**Finding a crystal with a required longitudinal speed of sound among crystals that contain germanium**

The task is to find, among 14 crystals that contain germanium, a crystal whose longitudinal speed of sound is 5.5 km/s, allowing a deviation of 0.2 km/s. We calculate the candidates one after another with PET-OMat-S in UPET.

Before we begin, we collect the known values of mean atomic mass for all candidates in a table.

| candidate | structure | mean atomic mass (u) |
|---|---|---|
| Si5Ge3SnC3 | Cm | 43 |
| NiIrRuGe | P4mm | 106 |
| Si5GeSnC5 | Cm | 33 |
| SiGe3Pb2 | Cm | 110 |
| Si7Ge3SnC | Cm | 45 |
| WMoSi2Ge2 | Amm2 | 80 |
| Ru4Ge3C | R3 | 79 |
| MgZn3Ge2Sn2N8 | P1 | 45 |
| Ni5Ru3Si2Ge2 | P3m1 | 67 |
| NaGeI3 | P2_1/m | 95 |
| TiNiW2Ge8 | Pm | 88 |
| Ge2SnTe2Se | P3m1 | 100 |
| Mg4SiGe | P4/mmm | 33 |
| ZrHf2Ge2O10 | R3m | 50 |

Earlier results for crystals that contain germanium show that those with a higher mean atomic mass mostly have a lower longitudinal speed of sound. We use this trend to guide our choice.

Our starting candidate is MgZn3Ge2Sn2N8, whose longitudinal speed of sound is found to be 6.4 km/s.

We are above the target, so we look for a higher mean atomic mass. The choice falls on Ni5Ru3Si2Ge2, with 67 u, which gives 5.5 km/s.

Its value matches the target of 5.5 km/s within the tolerance, so this crystal is the one we sought.